The question addressed was which of 10 crystals that contain indium would have a Young's modulus of 63.87 GPa with a tolerance of 10.00 GPa. Calculations with PET-OMat-S in UPET were performed on one candidate at a time. Earlier calculations had already provided the volume per atom for each candidate, as shown below.

| candidate | structure | volume per atom (Å³) |
|---|---|---|
| Sc4InN5 | I4/m | 11.8 |
| YSc2In2N5 | C2/m | 12.8 |
| AlGaIn4As3P3 | Cm | 26.0 |
| InNiAu2 | Pmmm | 16.9 |
| Al3GaIn4N8 | Cm | 13.3 |
| In2AsP | P3m1 | 28.0 |
| Sc7InN8 | C2/m | 11.7 |
| Al2In3SbAs4 | R3m | 28.3 |
| AlInAsP | Pm | 24.8 |
| Y2Al3InN6 | C2/m | 11.2 |

Earlier results for crystals that contain indium showed that those with a larger volume per atom mostly had a lower Young's modulus, and this guided the choice of candidates.

1. The first calculation, for Y2Al3InN6, yielded 271.14 GPa.
2. The value lay above the target, so the search moved to a larger volume per atom. For AlGaIn4As3P3, with 26.0 Å³, the calculation gave 78.69 GPa.
3. A linear estimate based on the last two results gave a volume per atom of about 27.1 Å³. The candidate In2AsP, with 28.0 Å³, was closest and resulted in 70.25 GPa.

This crystal matched the target of 63.87 GPa, and the search ended after three runs.